Using VASP and HSE06, we sought the biaxial strain in the (001) plane at which the minimum direct gap of CuBSe2 (I-42d) comes to 2.539 eV, with a tolerance of 0.020 eV. The possible settings are -4.5, -3, -1.5 and 0 %, and no others.

First result: 2.685 eV, at -3 %. This exceeds the target, but a single run cannot show the direction. At 0 %, the second run yields 2.414 eV. A linear estimate from the last two runs puts the target at about -1.4 %, so we run the closest setting, -1.5 %, and get 2.531 eV. The result is within tolerance, which ends the search after three runs.